Locating the share of Pt replaced by Ag at which MnFePt6 (P4/mmm) attains a target lattice parameter c

At what share of Pt replaced by Ag does MnFePt6 (P4/mmm) attain a lattice parameter c of 7.840 Å, to within 0.002 Å? Calculations with MACE-MPA-0 in MACE 0.3.16 are used to answer this. Calculations are available only at the following settings: 0, 4.17, 8.33 and 16.67 %.

The search begins at 4.17 %, where the result is 7.850 Å.

The value is too high. Since one run alone does not indicate the direction, a further calculation is performed at 8.33 %. It yields 7.840 Å. This agrees with the target of 7.840 Å within the tolerance, and the search ends after two runs.